TaVN2 (P-6): pressure needed for a given mean nearest-neighbour distance

For TaVN2 (P-6), the question is which pressure gives a mean nearest-neighbour distance of 2.012 Å within 0.001 Å. Each run is a PBE calculation in VASP 6.6.1. The entries for this crystal cover 0, 1.5, 3, 4.5 and 6 GPa and no other settings.

At 0 GPa, the starting point, the result is 2.018 Å.

So far the value is too high. It is known that pressure usually brings the atoms closer together. Accordingly 1.5 GPa is tried next and yields 2.015 Å.

Drawing a straight line through the last two runs puts the target near 3.0 GPa. The closest available setting is 3 GPa, which gives 2.012 Å.

This is within the tolerance of the target, and the search ends after three runs.